## Pressure required for a given density in MgGeAs2 (I-42d)

For MgGeAs2 (I-42d), the pressure is varied until the density comes to 4.367 g/cm³ within 0.010 g/cm³. Method: PET-OMat-S+D3(BJ), program: UPET 0.3.1. No settings other than 0, 1.5, 3 and 4.5 GPa can be run.

At 0 GPa, 4.168 g/cm³ is obtained. The value so far is too low. Since pressure raises the density, the next setting was taken on the side this indicates: 3 GPa, which gave 4.373 g/cm³. This falls within the tolerance, so no further settings were tried.